**Matching a required effective electron mass within crystals of four elements**

Among 11 crystals of four elements, a crystal with an effective electron mass of 0.183 mₑ (tolerance 0.030 mₑ) is sought. Candidates are calculated one after the other with PBEsol using CP2K 2026.2.

The table below lists the candidates together with their band gap, as obtained in earlier calculations.

| candidate | band gap (eV) |
|---|---|
| SrAl2Ge2O8 (P-3) | 3.627 |
| MgAl4HgO8 (F-43m) | 2.388 |
| La2ScAlO6 (R-3) | 4.490 |
| BaZr2PbO6 (I-42m) | 3.236 |
| La2MgSnO6 (P4/mmm) | 2.867 |
| Sc2GaIn3N6 (C2/m) | 1.578 |
| Ti3Pt3SiGe2 (C222_1) | 0.929 |
| Sc2AlGaSe6 (R3) | 0.739 |
| La2LuAlO6 (R-3) | 4.379 |
| Al2BAs2P (P3m1) | 0.519 |
| ScAl2GaO6 (P-3m1) | 3.319 |

For crystals of four elements, a larger effective electron mass has mostly been found together with a larger band gap in earlier results, and candidates are chosen on this basis.

The search is begun with ScAl2GaO6, for which 0.432 mₑ is obtained.

Since the result is too high, a smaller band gap is required. The candidate MgAl4HgO8 (2.388 eV) gives 0.281 mₑ.

A straight line through the last two results puts the target at a band gap of about 1.784 eV. Of the candidates left, Sc2GaIn3N6 comes nearest, at 1.578 eV. It gives 0.202 mₑ.

The crystal looked for is thus identified, its result matching the target of 0.183 mₑ.